The aim is to find, among 9 crystals that contain hydrogen, one whose band gap comes to 5.918 eV, within 0.200 eV. I ran G0W0@LDA in ABINIT for one candidate at a time. All structures come from an earlier relaxation with PBE, and I used them as they were.

I already had the mean atomic mass of each candidate. The list follows.

```
candidate,mean atomic mass (u)
ScHF2 (P4/mmm),21.0
NaH (rock salt),12.0
CaHCl (P4/nmm),25.5
KH (rock salt),20.1
YHF2 (P4/mmm),32.0
CsH (CsCl type),67.0
RbNaHI (P4mm),59.1
CaGaGeH (P3m1),45.9
SrGaSiH (P3m1),46.6
```

Earlier results show that, among crystals that contain hydrogen, a higher mean atomic mass mostly goes with a smaller band gap. This guided which candidate I tried next.

1. I started with RbNaHI, whose band gap came out as 5.280 eV.
2. To bring the value up, I turned to a crystal with a lower mean atomic mass. That was SrGaSiH, at 46.6 u, which gave 0.940 eV.
3. SrGaSiH did not follow the rule of thumb: its result moved away from the target. So the mean atomic mass is only part of the picture, and the search continued. Since the result was too low, the next candidate needed a lower mean atomic mass. I chose NaH, with 12.0 u, and got 5.906 eV.

With this result within the tolerance, the search is over after three runs, and this is the crystal I was after.